Which of 14 crystals that contain tin has a minimum optical phonon frequency of 33.12 cm⁻¹, within 3.00 cm⁻¹? The minimum optical phonon frequency is calculated with PET-OMat-S in UPET 0.3.1, one candidate at a time. Earlier calculations give the bulk modulus of each candidate:

```
candidate     structure  bulk modulus (GPa)
GeSn5N8             I-4                90.0
CuAg4PdSn2           Pm                87.4
FeIr3Sn4             R3               153.6
Hf6SiSnB            P-6               127.1
ZnGa2SnN4         I-42m               145.9
ZnSnAsP            Pmm2                58.5
Fe2Pt2SnSb          R3m               119.7
AuSnTeSe            R3m                55.3
Ag2Au3Pd4Sn3      P-3m1               106.1
Ge5SnTe4Se2          Cm                30.1
CdSnSbP             R3m                36.9
GeSnPb3              Cm                30.4
AgAuSn2            P3m1                61.5
Ni3Au5Sn8         P-3m1                83.0
```

For crystals that contain tin, earlier results link a higher bulk modulus to a higher minimum optical phonon frequency in most cases. The choice of the next candidate follows this trend. The calculation for GeSn5N8 comes first and yields 79.22 cm⁻¹. The value is too high. With a lower bulk modulus of 36.9 GPa, CdSnSbP is next and gives 41.87 cm⁻¹. To lower the result, a crystal with a lower bulk modulus is taken: Ge5SnTe4Se2 (30.1 GPa). Its result is 34.82 cm⁻¹. Its result meets the target of 33.12 cm⁻¹ within the tolerance, and the search among the crystals ends.